Find the strain along [001] under uniaxial stress for which the volume per atom of ZrHf3S8 (C2/m) is 21.645 Å³, to within 0.020 Å³. The volume per atom comes from rev-vdW-DF2 calculations in CP2K 2026.2. The available settings are 0, +1, +2 and +3 %. There are no runs at any other setting.

The first calculation, at +1 %, yields 21.770 Å³. We know that stretching a crystal usually gives it more volume. With the current value too high, that points to 0 %, and the run there gives 21.636 Å³. That meets the target of 21.645 Å³ within the tolerance, which ends the search. For exactly 21.645 Å³, interpolation between runs gives about +0.07 %.